## Search among films that contain tellurium for a target electron affinity

Among 10 films that contain tellurium, a crystal with an electron affinity of 3.89 eV, within 0.07 eV, is sought. Each electron affinity comes from a PBE calculation in GPAW, done one candidate after another. Structures used here come from an earlier relaxation with PBEsol. Each candidate's band gap, known from earlier calculations, is given in the following table.

```
candidate	crystal structure	film	band gap (eV)
Hg2TeS(11-20)	P3m1	8.8 Å	0.9
Zn2CdTe3(100)	I-4m2	11.0 Å	1.5
CdTe(10-10)	wurtzite	11.9 Å	1.4
MgHg2Te2S(100)	Imm2	6.7 Å	0.7
WTeO6(10-10)	R-3	7.3 Å	0.9
Ge2TeS(11-20)	R3m	4.0 Å	1.0
TeO2(010)	P2_12_12_1	4.9 Å	2.9
Bi2Sb2Te3S3(010)	Cm	4.1 Å	1.5
GaInTeS(100)	Pmn2_1	8.2 Å	0.5
Te8S(100)	C2	14.7 Å	0.5
```

Among films that contain tellurium, a larger band gap has mostly gone with a smaller electron affinity in earlier results. The search uses this as a guide. For the first candidate, WTeO6(10-10), the result is 6.81 eV. TeO2(010) follows, as its band gap of 2.9 eV is larger and the last result was too high. The result is 2.13 eV. Too low. Next comes Zn2CdTe3(100), whose band gap is smaller at 1.5 eV, and it gives 3.57 eV. CdTe(10-10) follows, as its band gap of 1.4 eV is smaller and the last result was too low. The result is 3.90 eV. This matches the target of 3.89 eV within the tolerance, and after four runs the crystal sought has been found.